### Picking one of the crystals of space group P4mm that contain oxygen by its mean nearest-neighbour distance

Here is the question. Which of these 9 crystals of space group P4mm that contain oxygen has a mean nearest-neighbour distance of 1.8695 Å, within 0.0200 Å? We calculate the mean nearest-neighbour distance one candidate at a time, with MACE-MPA-0 in MACE. Before any run, we have the mean atomic mass of each candidate. It is listed below.

```
candidate   mean atomic mass (u)
Ti2Ge2TeO                  64.10
BaSrZrHfO6                 59.07
Zr2Ge2TeO                  78.55
Hf2Ge2TeO                 107.64
W3MoO12                    52.47
SrTi2PbO6                  48.65
Ti2SnPb3O9                 65.34
HfRuPb2O6                  79.00
NaHf2BiO6                  68.49
```

For crystals of space group P4mm that contain oxygen, a higher mean atomic mass mostly goes with a larger mean nearest-neighbour distance. That is what earlier results show. So it guides which candidate we pick.

We calculate NaHf2BiO6 first and get 2.1158 Å.

Too high. We move to W3MoO12, whose mean atomic mass is lower at 52.47 u. That gives 1.8671 Å.

That result falls inside the tolerance. The search ends here with this crystal, after two runs.